This search addresses the share of N replaced by C at which Ga3AlN4 (Pm) attains a lattice parameter c of 5.5409 Å (tolerance 0.0060 Å), using the chgnet package at the CHGNet 0.3.0 level. Calculations were restricted to 0, 6.25, 12.5 and 25 %.

At 12.5 %, a value of 5.5869 Å is obtained.
Since the value is too high and its dependence on the setting is not yet known, a run at 0 % is added, giving 5.5411 Å.
The result falls within the tolerance, and the search was terminated at this point.